# A search of crystals that contain phosphorus for a given Debye temperature

Among 15 crystals that contain phosphorus, one is to be found whose Debye temperature equals 334 K within a tolerance of 10 K. The candidates are calculated one after another, with PBEsol in VASP.

Earlier calculations give the mean nearest-neighbour distance of the candidates, which is tabulated below.

```
candidate   structure  mean nearest-neighbour distance (Å)
BeSnP2          I-42d                                2.260
Ga3CuP2Se2      P-4m2                                2.362
Cd2As3P            C2                                2.437
AlGaPN           Pmm2                                2.063
InPO4        I4_1/amd                                1.662
Al4As2PN           Cm                                2.166
CaZn2P2         P-3m1                                2.506
Al3CuP2S2       P-4m2                                2.313
MgAgP          P4/nmm                                2.600
Al3P2N         Cmc2_1                                2.067
TaWMoP3          P3m1                                2.457
Al3Ga2AsP4         Cm                                2.371
AlB3P4          P-43m                                2.050
YPO4         I4_1/amd                                1.673
AlPS4             I-4                                2.092
```

The selection is guided by earlier results for crystals that contain phosphorus, in which a larger mean nearest-neighbour distance mostly accompanies a lower Debye temperature. InPO4 is calculated first. The result is 514 K. As the result is too high, AlB3P4 is taken next, its mean nearest-neighbour distance of 2.050 Å being larger. The calculation gives 832 K. For AlB3P4, the value departs from the target instead of approaching it, which shows that the mean nearest-neighbour distance is not the only factor. The search goes on. A value above the target calls for a crystal with a larger mean nearest-neighbour distance. The choice falls on MgAgP (2.600 Å), which yields 340 K. This result is within the tolerance of the target, so the search among the crystals is complete.